The question here is which of 10 crystals of space group R3m that contain sulfur has a minimum direct gap of 1.63 eV, within 0.06 eV. The minimum direct gap is calculated with PBE+D4 in CP2K, one candidate at a time. Earlier calculations provide the volume per atom for all candidates. They are collected here.

```
candidate,volume per atom (Å³)
CdZnS2,22.31
BiSbS3,24.51
In4TeSeS2,29.05
As2Te2S,24.18
Al4TeSeS2,24.05
ZnS,19.55
MgZn3CdS5,21.14
Cd5Se2S3,26.73
Ga4TeSeS2,23.96
InS,26.08
```

In earlier results for crystals of space group R3m that contain sulfur, the minimum direct gap was mostly smaller when the volume per atom was larger. The next candidate is chosen with this in mind.

The search begins with InS, and the result is 0.61 eV. Since the value falls short of the target, CdZnS2 was taken next because of its smaller volume per atom of 22.31 Å³. The result is 1.31 eV. A straight line through the two latest results meets the target at a volume per atom of about 20.59 Å³, so the next candidate is MgZn3CdS5, at 21.14 Å³. It yields 1.65 eV. This crystal is the one the search was for. It took three runs to find it.